At which strain along [0001] under uniaxial stress does the maximum zone-centre phonon frequency without LO shift of InAlN2 (P3m1) reach 701.69 cm⁻¹, within 0.90 cm⁻¹? We answer this with PBEsol calculations in VASP. The settings you can choose from are -1, -0.5, 0, +0.5 and +1 %, and nothing in between can be run.

Our first run is at 0 %. The result is 706.83 cm⁻¹. This value is above the target. With only one point, the direction is not yet clear, so we try -0.5 % next and get 711.10 cm⁻¹.

From a straight line through the last two points, the target should lie near +0.60 %. The closest setting we can use is +0.5 %, and there the result is 702.19 cm⁻¹. We are within the tolerance now, so the search stops here after three runs.